At what strain along [001] under uniaxial stress does the uniaxial stress of GaIn3Se4 (I-42m) come to 0.8 GPa? A result within 0.1 GPa is accepted, and each run is made with PBEsol in SIESTA. Only a limited set of settings is available for the calculations, namely -1.5, -0.75, +0.75 and +1.5 %.

At +0.75 %, the calculation yields 0.5 GPa.

The next setting is fixed by the observation that more stretching needs more tensile stress. As the present value is too low, the run is made at +1.5 %. It gives 1.0 GPa.

No setting meets the tolerance. The neighbouring settings +0.75 % and +1.5 % give results on either side of 0.8 GPa, and the nearer of them, from +1.5 %, is 1.0 GPa. Linear interpolation between the two places the target at about +1.20 %.